Calculations with PBE+D3(BJ) in GPAW 26.7.0 were used to find the strain along [11-20] under uniaxial stress that brings the volume per atom of ZrReSe4 (P-6m2) to 21.900 Å³ within 0.005 Å³. The computed settings are restricted to 0, +0.8, +1.6 and +2.4 %.

At 0 %, the first calculation yields 21.849 Å³.

It is known that stretching a crystal usually gives it more volume. As the value so far is too low, the next run used +0.8 % and yielded 21.865 Å³.

A linear estimate based on the last two runs gives about +2.55 %. Of the available settings, +2.4 % is closest. It yields 21.942 Å³.

Drawing a straight line through the last two points places the target at about +1.53 %. The run at +1.6 %, the nearest available setting, gives 21.903 Å³.

The result agrees with the target of 21.900 Å³ within the tolerance, so no further runs were made.